**Biaxial strain in the (001) plane as a control on the band gap of NaTaO3 (cubic perovskite)**

For NaTaO3 (cubic perovskite), the question is which biaxial strain in the (001) plane yields a band gap of 3.32 eV within 0.01 eV. Calculations with G0W0@PBE, carried out in VASP, provide the answer. Before these calculations, the crystal structures had been relaxed with LDA. It should be kept in mind that the calculations were restricted to 0, +1, +2 and +3 %.

The first run, at +1 %, gives 3.50 eV. Being above the target, this result calls for a second run to fix the direction. At +3 %, the value is 3.32 eV. With the result now inside the tolerance, the search ends. It required two runs in all.